Calculations with PET-OMat-S in UPET are used to determine the biaxial strain in the (100) plane at which the volume per atom of TiIr2WO8 (Cmm2) equals 11.44 Å³, within a tolerance of 0.02 Å³. Runs are available at -1, -0.5, 0, +0.5 and +1 % and at no other settings.

Starting at 0 %, the value comes out as 11.26 Å³.

It is known that stretching a crystal usually gives it more volume. With the present value too low, the search therefore continues with +0.5 %, and the result is 11.35 Å³.

From the last two runs, a linear estimate gives about +1.00 %. The next run is made at +1 %, the setting closest to it, with the result 11.44 Å³.

Since this is within the tolerance, the search is complete.